For Bi2Te2Se (R-3m) I wanted the biaxial strain in the (0001) plane at which the density reaches 8.3 g/cm³, within 0.1 g/cm³. I searched for it with LDA calculations in SIESTA 5.4.2. The settings are limited to -4.5, -3, -1.5 and 0 %, so any run has to use one of them.

I started at 0 %, which gave 7.9 g/cm³.
At this point the result was too low. It is known that stretching a crystal usually lowers its density, and that told me which side to search on. The next setting was −1.5 %, with a result of 8.0 g/cm³.
The direction was right, but the step was too short, so the next run was at −4.5 %. It gave 8.3 g/cm³.
Since this lies within the tolerance, no further runs were needed. The search took three runs in total.